### Screening elemental crystals for a specified shear modulus

The shear modulus of 14 elemental crystals is calculated one candidate at a time, with revTPSS in VASP, until one reaches 164.9 GPa within 9.0 GPa.

The table gives the mean nearest-neighbour distance of every candidate from earlier calculations.

| candidate | mean nearest-neighbour distance (Å) |
|---|---|
| Ta (bcc) | 2.848 |
| Rh (fcc) | 2.684 |
| Fe (bcc) | 2.423 |
| Si (diamond) | 2.355 |
| C (diamond) | 1.542 |
| Y (fcc) | 3.553 |
| Ni (fcc) | 2.447 |
| Mo (bcc) | 2.724 |
| Ti (fcc) | 2.882 |
| Ir (fcc) | 2.710 |
| La (fcc) | 3.657 |
| Sn (diamond) | 2.835 |
| Au (fcc) | 2.889 |
| Cu (fcc) | 2.511 |

Among elemental crystals, those with a larger mean nearest-neighbour distance have mostly had a lower shear modulus in earlier results, and the search uses this.

For Y, the first candidate, the shear modulus is 24.5 GPa. The value lies below the target, so Au is chosen for its smaller mean nearest-neighbour distance, 2.889 Å. It yields 29.9 GPa. The result lies below the target, so Si is tried next, as its mean nearest-neighbour distance is smaller (2.355 Å). It gives 62.0 GPa. The value falls short of the target, so the next candidate has a smaller mean nearest-neighbour distance. C, at 1.542 Å, gives 520.3 GPa. The four runs ended without a result for 164.9 GPa. No untried candidate has a mean nearest-neighbour distance between 1.542 Å and 2.355 Å, the range in which the results and the search rule place the wanted crystal. The closest was Si, with 62.0 GPa.